For ScAlGaInO6 (Cm), the question is at which strain along [010] under uniaxial stress the band gap reaches 2.99 eV, within 0.01 eV. Calculations with PBE in GPAW answer it one run at a time. The atomic positions and cell shapes come from an earlier relaxation with PBEsol, a different method from the one used for the values themselves. The calculations can only be carried out at a fixed set of settings, namely -0.8, 0, +0.8 and +1.6 %.

Starting at 0 %, the calculation returns 3.03 eV.

Since the result lies above the target and one run says nothing about the trend, a second run follows at +1.6 %. The result is 2.94 eV.

A straight line through the last two runs reaches the target at about +0.71 %. The nearest available setting is +0.8 %, which gives 2.99 eV.

This result is within the tolerance, which brings the search to an end.